Which of the crystals of space group Amm2 reaches the wanted transverse speed of sound

This section follows a search through 13 crystals of space group Amm2 for a transverse speed of sound of 4.065 km/s, with a tolerance of 0.100 km/s, where each candidate was calculated in turn with PET-OMat-S in UPET.

The following table gives the known mean atomic mass of each candidate.

| candidate | mean atomic mass (u) |
|---|---|
| Ni5IrWMo | 96 |
| AlIn3BiAs3 | 101 |
| CdHg3TeSeS2 | 123 |
| TiVSi4 | 35 |
| NiCu2Sn | 76 |
| Ca2ZnPt | 85 |
| Pd5PtSi2Ge | 95 |
| TiTaNb2Co4 | 81 |
| MnFe2Ni2Pd3 | 75 |
| CuAuPt4Sn2 | 160 |
| Al3NiCuRh | 51 |
| CuAuPd4Sn2 | 115 |
| Fe3CoNi4B4 | 42 |

The choice of candidates was guided by a trend seen earlier for crystals of space group Amm2: where the mean atomic mass is higher, the transverse speed of sound is mostly lower.

The search begins with CuAuPd4Sn2, which gives a transverse speed of sound of 1.406 km/s. Since the result lies below the target, the next candidate has a lower mean atomic mass. It is Fe3CoNi4B4, at 42 u, and it gives 3.727 km/s. To raise the value, the search moves to a lower mean atomic mass and takes TiVSi4 (35 u), which gives 4.430 km/s. No untried candidate lies in the range where the search now points. The results so far, read together with the guiding rule, indicate a mean atomic mass between 35 u and 42 u for the wanted crystal, and every candidate not yet computed lies outside it. The search therefore concludes here, with Fe3CoNi4B4 at 3.727 km/s as the closest result.